### On the biaxial strain in the (001) plane at which Al2O3 (C2/m) attains a set in-plane stress

Target: an in-plane stress of 7.54 GPa for Al2O3 (C2/m), within 0.80 GPa, reached by adjusting the biaxial strain in the (001) plane. Each run is a PET-MAD-S 1.6 calculation in UPET. The available settings are limited to -2, -1, +1 and +2 %.

The first run is made at +1 %. Result: 4.01 GPa. So far the result is too low. It is known that more stretching needs more tensile stress. The next setting was therefore +2 %, which gave 7.92 GPa. The target of 7.54 GPa is met within the tolerance. The search is complete after two runs. By interpolation, the exact target of 7.54 GPa corresponds to about +1.90 %.